Task: find the biaxial strain in the (100) plane that brings the volume per atom of Cu2HgI4 (I-42m) to 31.49 Å³ (tolerance 0.07 Å³). Method: PBEsol, program: VASP. Admissible settings: -2.4, -1.2, 0, +1.2 and +2.4 %. No intermediate values can be computed.

The search begins at 0 %, where the value is 31.76 Å³. The last result is too high, and stretching a crystal usually gives it more volume. Accordingly, −2.4 % is tried next. It yields 31.08 Å³. Fitting a straight line to the last two runs gives roughly −1.0 %. The closest setting is −1.2 %, where the value is 31.44 Å³. The tolerance is met, so no further run is needed.